The task is to find the pressure at which the c-axis phonon-limited resistivity at 300 K of VB2 (P6/mmm) reaches 5.28 μΩ cm, within 0.06 μΩ cm. r2SCAN calculations in the unnamed plane-wave code provide the answer. The available runs cover 0, 5, 10 and 15 GPa and no settings in between.

The search begins at 0 GPa, which gives 6.52 μΩ cm. The search opens at the extreme end of the range, and the result there is too high. That leaves settings on one side only. We run 10 GPa next and obtain 5.61 μΩ cm. A linear estimate from the last two results points to roughly 13.6 GPa, so the next run goes to 15 GPa, the closest available setting, and returns 5.25 μΩ cm. That meets the target of 5.28 μΩ cm within the tolerance, and the search stops.